### Matching a target Young's modulus within crystals that contain strontium

Problem: from 10 crystals that contain strontium, find a crystal with a Young's modulus of 245 GPa (tolerance 7 GPa). The Young's modulus is computed with PBE in the unnamed code for one candidate at a time. For each candidate, the table lists the volume per atom obtained in earlier calculations.

| candidate | structure | volume per atom (Å³) |
|---|---|---|
| Sr2ZrHfO6 | P4/mmm | 14.41 |
| BaSrSi4 | C222_1 | 24.55 |
| SrCaSn2O6 | P4/mmm | 13.63 |
| Sr3CaHg2Sn2 | P-4m2 | 32.04 |
| Sr3BAsO3 | P6_3/mmc | 20.03 |
| BaSrHfTiO6 | F-43m | 13.55 |
| SrHgPI | Pmm2 | 35.63 |
| BaSr3Si8 | R32 | 24.03 |
| SrMgO2 | Pnma | 14.18 |
| Ba2SrZr3O9 | P4/mmm | 14.91 |

For crystals that contain strontium, earlier results suggest that a larger volume per atom usually comes with a lower Young's modulus, so the choice follows that trend.

The search begins with BaSrSi4, and the result is 83 GPa.

The result is below the target. The next candidate should have a smaller volume per atom, and BaSrHfTiO6 (volume per atom 13.55 Å³) gives 244 GPa.

In total two runs were needed, and the crystal found is BaSrHfTiO6, with 244 GPa.